This search goes through 11 crystals that contain germanium for an elastic constant C12 of 94.9 GPa, within 3.0 GPa. rVV10 calculations in the unnamed code treat one candidate at a time. Known values of the volume per atom, from earlier calculations:

```json
[
  {"candidate": "GeBiTe3", "structure": "P-31m", "volume per atom (Å³)": 34.902},
  {"candidate": "HfZnGe2O5", "structure": "P3m1", "volume per atom (Å³)": 15.218},
  {"candidate": "InGe2BiS5", "structure": "P3m1", "volume per atom (Å³)": 23.479},
  {"candidate": "GeSnSeS3", "structure": "P3m1", "volume per atom (Å³)": 22.846},
  {"candidate": "GeSnO2", "structure": "P4/nmm", "volume per atom (Å³)": 16.824},
  {"candidate": "InGeTe3", "structure": "P-31m", "volume per atom (Å³)": 32.983},
  {"candidate": "In2GeBi2Te7", "structure": "P-3m1", "volume per atom (Å³)": 33.362},
  {"candidate": "Ge4Te3Se", "structure": "R-3m", "volume per atom (Å³)": 28.982},
  {"candidate": "GeS", "structure": "R3m", "volume per atom (Å³)": 21.862},
  {"candidate": "Sc2GeSb2Te7", "structure": "P3m1", "volume per atom (Å³)": 31.570},
  {"candidate": "InGeTe3", "structure": "R-3", "volume per atom (Å³)": 32.901}
]
```

Among crystals that contain germanium, a larger volume per atom has mostly gone with a lower elastic constant C12 in earlier results. The choice follows this trend.

For In2GeBi2Te7, the first candidate, the elastic constant C12 comes out as 26.6 GPa. Too low. Next comes GeSnO2, with a smaller volume per atom of 16.824 Å³. Result: 92.9 GPa. This crystal meets the target of 94.9 GPa, and the search ends after two runs.